### Searching crystals that contain tantalum for a target density

Goal: find, among 10 crystals that contain tantalum, a crystal whose density is 17.93 g/cm³ within 0.20 g/cm³. Calculations use PBEsol in VASP, one candidate at a time. For guidance, the table gives the known mean atomic mass of every candidate.

| candidate | structure | mean atomic mass (u) |
|---|---|---|
| Hf4Ta2NbC7 | C2/m | 89.49 |
| TaNb3Se6 | Pm | 93.35 |
| TiTa | P-3m1 | 114.41 |
| ZrTaVSi6 | P2 | 54.63 |
| LiLa2TaO6 | P2_1/c | 56.17 |
| TaGe2Sb | R3m | 111.99 |
| TaBeSi | P6_3/mmc | 72.68 |
| HfTiTa2O8 | Cmm2 | 59.69 |
| Hf2TaNbN4 | P-6m2 | 85.86 |
| Ta2W | I4/mmm | 181.91 |

Guiding the choice: in earlier results for crystals that contain tantalum, those with a higher mean atomic mass mostly had a higher density.

1. Starting with HfTiTa2O8, the result is 8.50 g/cm³.
2. The result lies below the target, so the search moves to a higher mean atomic mass. Ta2W, at 181.91 u, gives 17.84 g/cm³.

That matches the target within tolerance, and the search ends with this crystal.